### SrTiAl2O6 (R32): locating the pressure that yields a chosen volume per atom

Target for this series: a volume per atom of 9.93 Å³ for SrTiAl2O6 (R32), within 0.02 Å³, by adjusting the pressure. Calculations are done with r2SCAN in VASP. The accessible settings are limited to 0, 2.5, 5 and 7.5 GPa, and the answer is therefore confined to these values.

A first calculation was made at 0 GPa. It gave 10.07 Å³. The present result is too high, and because pressure lowers the volume per atom, the appropriate side of the range is clear. The next run, at 5 GPa, returned 9.80 Å³. A straight line through the last two runs reaches the target at about 2.6 GPa. The nearest available setting, 2.5 GPa, gave 9.93 Å³. The target is thus met within the tolerance, and the search concludes.

A complete record of the runs, arranged in the order in which they were performed, is given below.

| pressure (GPa) | volume per atom (Å³) |
|---|---|
| 0 | 10.07 |
| 5 | 9.80 |
| 2.5 | 9.93 |